At which pressure does the basal-plane phonon-limited resistivity at 300 K of Ta2Si (I4/mcm) come to 40.02 μΩ cm, to within 0.30 μΩ cm? This is answered here by PBEsol calculations using the unnamed plane-wave code. Only the settings 0, 4, 8, 12 and 16 GPa can be used for runs.

A first calculation is made at 8 GPa, with the result 41.84 μΩ cm. As the result is too high and a single run does not indicate the direction, a second calculation is performed at 0 GPa, yielding 45.10 μΩ cm.

On a straight line through the last two results the target lies near 12.5 GPa. This is approximated by 12 GPa, which gives 40.65 μΩ cm. The change was in the right direction but too small. A run further on, at 16 GPa, gives 39.94 μΩ cm. The target of 40.02 μΩ cm is thus reached within the tolerance, and the search ends here.